# Finding the biaxial strain in the (001) plane that gives SiGe3O8 (P2) its target density

We want the biaxial strain in the (001) plane at which the density of SiGe3O8 (P2) comes to 5.759 g/cm³, give or take 0.008 g/cm³. Calculations with PET-OMat-S in UPET 0.3.1 should tell us. Keep in mind that the calculations can only be done at -1, -0.5, 0, +0.5 and +1 %.

The first run, at -0.5 %, gives 5.719 g/cm³.
So far the result is too low. We know that stretching a crystal usually lowers its density, so that points to -1 % as the next setting. It gives 5.758 g/cm³.
Good enough: it is inside the tolerance band around 5.759 g/cm³, so no further runs are needed.